**Finding the biaxial strain in the (0001) plane that gives In4Te2SeS (P3m1) a chosen mean nearest-neighbour distance**

Suppose we need the mean nearest-neighbour distance of In4Te2SeS (P3m1) to be 2.740 Å, within 0.001 Å. We find the biaxial strain in the (0001) plane that achieves this by calculating with vdW-DF-C09 in SIESTA 5.4.2 at one setting after another. Keep in mind that the search is limited to the settings -1.5, -0.75, 0, +0.75 and +1.5 %, because runs can only be carried out at these.

We begin at +1.5 % and obtain 2.746 Å. The result so far is too high. Since stretching a crystal usually moves its atoms apart, the next setting should lie on the side that corrects this, so we ran +0.75 %, which gave 2.740 Å. This meets the target within the tolerance, and the search stops here. All together, two runs were made.